We seek, among 13 crystals of two elements, a crystal whose volume per atom equals 23.44 Å³ to within 1.00 Å³. Each candidate is computed in turn with r2SCAN0 in VASP.

Known values of mean atomic mass for all candidates are given in the following table.

| candidate | structure | mean atomic mass (u) |
|---|---|---|
| ZrS2 | CdI2 type | 52 |
| GaN | zinc blende | 42 |
| KI | rock salt | 83 |
| BaTe | rock salt | 132 |
| CaSe | rock salt | 60 |
| AgBr | rock salt | 94 |
| GaSb | zinc blende | 96 |
| ZrSe2 | CdI2 type | 83 |
| CdTe | zinc blende | 120 |
| KI | zinc blende | 83 |
| CaO | P6_3/mmc | 28 |
| AgCl | CsCl type | 72 |
| K2S | antifluorite | 37 |

Guided by earlier results for crystals of two elements, in which a higher mean atomic mass mostly accompanies a larger volume per atom, the search picks candidates accordingly. For KI (rock salt), the first candidate, the calculated volume per atom is 44.09 Å³. Next is GaN, whose mean atomic mass of 42 u is lower. Its result is 11.21 Å³. From a straight line through the two latest points, the target lies near a mean atomic mass of 57 u. We calculate CaSe, at 60 u, and obtain 26.13 Å³. Next comes ZrS2, whose mean atomic mass of 52 u is closest to the linear estimate of 57 u. Its result is 22.83 Å³. At 22.83 Å³, the value for ZrS2 satisfies the target.